We want the bulk modulus of InSb (zinc blende) to equal 43.9 GPa, within 0.6 GPa. The setting we vary is the share of Sb replaced by As. Each run is a PBE calculation in VASP. Only the following settings can be chosen for a run: 0, 25, 50, 75 and 100 %.

The first run is at 50 %. It gives 42.0 GPa. The result is below the target. We do not yet know the direction to move. We try 25 % and get 38.9 GPa. From the last two runs, a linear estimate gives about 65 %. The nearest available setting is 75 %. It yields 45.2 GPa. The search ends without a match. The target is 43.9 GPa. It lies between the results for 50 % and 75 %, which are neighbouring settings. Neither result is within the tolerance. 75 % comes closest, with 45.2 GPa. By linear interpolation, the target would be reached at about 65 %.